For Al2Ni (I4/mmm), the in-plane stress depends on the biaxial strain in the (001) plane. Runs with PBEsol in VASP are used to find where it equals -0.77 GPa, within 0.10 GPa. Only the settings -1, -0.5, +0.5 and +1 % can be computed.

The first run, at +1 %, gives 1.61 GPa. The value so far is too high. It is known that more stretching needs more tensile stress. The next setting is therefore +0.5 %, on the side this points to. It gives 0.74 GPa.

The last two runs define a straight line. It meets the target at roughly -0.37 %, so the next run is at -0.5 %. The value is -0.49 GPa. The last step went the right way but not far enough. The next run, further on at -1 %, gives -0.78 GPa. This value is close enough to the target of -0.77 GPa. No further run is needed.